Task: find the pressure at which the lattice parameter a of W3MoS8 (P-6m2) reaches 3.137 Å, within 0.003 Å. Each trial is a PBE+D3(BJ) calculation in VASP. Keep in mind that calculations are possible at 0, 2, 4 and 8 GPa only.

Starting at 0 GPa, the result is 3.152 Å.

So far the result is too high, and it is known that pressure usually shortens the lattice parameters. The search therefore continues with 4 GPa and obtains 3.120 Å.

Taking a straight line through the last two points, the target falls at about 1.9 GPa. Running at the nearest setting, 2 GPa, gives 3.136 Å.

The target of 3.137 Å is now met within the tolerance, and the search is complete.